## LiNbO3 (R3c): setting the lattice parameter c by changing the share of Li replaced by Cu

This search looks for the share of Li replaced by Cu at which the lattice parameter c of LiNbO3 (R3c) comes to 13.874 Å, within 0.004 Å. Each run uses PBEsol in the unnamed code. Only the values 0, 7.14, 12.5 and 25 % can be sampled in the calculations.

We start at 25 %. The result is 13.906 Å. Run one used the outermost setting, and the value came out too high. The remaining settings are all on one side. The search moved to 12.5 %. This run gave 13.872 Å. The result is within the tolerance, so the search stops. In total we made two runs.